# Biaxial strain in the (0001) plane as a handle on the volume per atom of GaIn3Cu4O8 (P-3m1)

Using MACE-MPA-0 in MACE 0.3.16, we vary the biaxial strain in the (0001) plane for GaIn3Cu4O8 (P-3m1) until its volume per atom comes to 13.80 Å³, within 0.02 Å³. The set of possible settings is limited to -0.75, 0, +0.75 and +1.5 %.

The first run, at 0 %, gives 13.64 Å³. Because stretching a crystal usually gives it more volume, a value that is too low calls for +1.5 % next. This run gives 13.94 Å³.

From the last two runs, a linear estimate places the target at about +0.80 %. At +0.75 %, the nearest available setting, we obtain 13.79 Å³. The run at +0.75 % gives 13.79 Å³, which meets the target of 13.80 Å³. This took three runs.